The density of In2O3 (R-3c) as a function of share of In replaced by Al

At which share of In replaced by Al does In2O3 (R-3c) reach a density of 5.276 g/cm³, within 0.200 g/cm³? We answer this with r2SCAN calculations in VASP. We can run at 0, 25, 50, 75 and 100 % only.

At 100 %, the first result is 3.993 g/cm³. Since the opening run used a limiting setting and its value was too low, only one side is left to try. Running 50 % next gives 6.193 g/cm³. Drawing a straight line through the last two points puts the target near 71 %. We run the closest available setting, 75 %, and get 5.142 g/cm³. The target of 5.276 g/cm³ is thus met within the tolerance after three runs.

For reference, all runs appear in the following table in order of execution.

| share replaced (%) | density (g/cm³) |
|---|---|
| 100 | 3.993 |
| 50 | 6.193 |
| 75 | 5.142 |